Adjustment of biaxial strain in the (001) plane to obtain a given minimum direct gap in HC5SIO (P2_1/c)

The aim is to find the biaxial strain in the (001) plane for which HC5SIO (P2_1/c) has a minimum direct gap of 2.276 eV, to within 0.004 eV. Calculations with HISS+SOC, carried out in the unnamed code, serve this purpose. Prior to these calculations, the structures were relaxed with HSE06+D3. Results can be obtained at -0.8, 0, +0.8 and +1.6 %, and at no other settings.

The search begins at 0 %, where the result is 2.234 eV. The result lies below the target. Since one run alone does not show which way to go, a further calculation follows at -0.8 %. It yields 2.221 eV. The value moved away from the target. The direction is therefore reversed, and a run at +1.6 % produces 2.303 eV. A linear estimate based on the last two results places the target near +0.81 %. The run is therefore made at +0.8 %, the closest available setting, and yields 2.276 eV. This agrees with the target within the tolerance, so no further calculation is required.